This section looks for one among 10 crystals that contain aluminium with a minimum direct gap of 4.63 eV, within 0.10 eV. Candidates are calculated one at a time with vdW-DF in SIESTA 5.4.2. For each candidate, the volume per atom is already known from earlier calculations. The following table gives these values.

```json
[
  {"candidate": "AlCuO2 (P6_3/mmc)", "volume per atom (Å³)": 10.614},
  {"candidate": "NbAlO4 (P-4m2)", "volume per atom (Å³)": 10.425},
  {"candidate": "MgAl2O4 (Imma)", "volume per atom (Å³)": 9.806},
  {"candidate": "AlBN2 (Cmm2)", "volume per atom (Å³)": 12.372},
  {"candidate": "ScAlO3 (cubic perovskite)", "volume per atom (Å³)": 9.951},
  {"candidate": "AlGaIn2P4 (Fmm2)", "volume per atom (Å³)": 24.753},
  {"candidate": "Al2O3 (R-3c)", "volume per atom (Å³)": 8.956},
  {"candidate": "AlB5N6 (Amm2)", "volume per atom (Å³)": 10.453},
  {"candidate": "LaAlO3 (cubic perovskite)", "volume per atom (Å³)": 11.425},
  {"candidate": "Al2O3 (R-3)", "volume per atom (Å³)": 9.405}
]
```

For crystals that contain aluminium, a larger volume per atom mostly goes with a smaller minimum direct gap. The search uses this as a guide.

First, AlCuO2 is calculated. The result is 2.48 eV. This lies below the target. A crystal with a smaller volume per atom is tried next: Al2O3 (R-3c), at 8.956 Å³. The result is 5.88 eV. A linear estimate from the last two results places the target near a volume per atom of 9.566 Å³. The closest remaining candidate is Al2O3 (R-3) (9.405 Å³). It gives 5.68 eV. The value is too high. So the search moves to a larger volume per atom. The next candidate is AlB5N6 (10.453 Å³), which gives 3.24 eV. A straight line through the last two results puts the target at a volume per atom of about 9.856 Å³. Of the candidates left, MgAl2O4 comes nearest, at 9.806 Å³. It gives 4.57 eV. So this crystal meets the target of 4.63 eV. The search stops.